**Volume per atom of NiAu3 (Cu3Au type) as a function of strain along [110] under uniaxial stress**

For NiAu3 (Cu3Au type), the question is which strain along [110] under uniaxial stress gives a volume per atom of 15.449 Å³ within 0.005 Å³. Each run is a PBEsol calculation in VASP. Calculations are available only at -1.5, 0, +1.5 and +3 %.

At 0 %, the starting point, the result is 15.388 Å³. So far the value is too low. It is known that stretching a crystal usually gives it more volume. Accordingly +1.5 % is tried next and yields 15.422 Å³. A straight line through the last two runs reaches the target at about +2.7 %. The nearest available setting, +3 %, gives 15.449 Å³. This satisfies the tolerance. No more settings are tried.